We ask at which biaxial strain in the (10-10) plane the band gap of ScInO3 (P6_3/mmc) reaches 2.253 eV, within 0.008 eV, and answer this with calculations using PBEsol in VASP. We restrict the runs to -3, -1.5, 0, +1.5 and +3 %, and no intermediate settings are computed.

At 0 %, the first calculation yields 2.304 eV. The first value is too high, but the way down is not yet clear. A run at +1.5 % gives 2.255 eV. This meets the target of 2.253 eV within the tolerance, so no further runs are needed.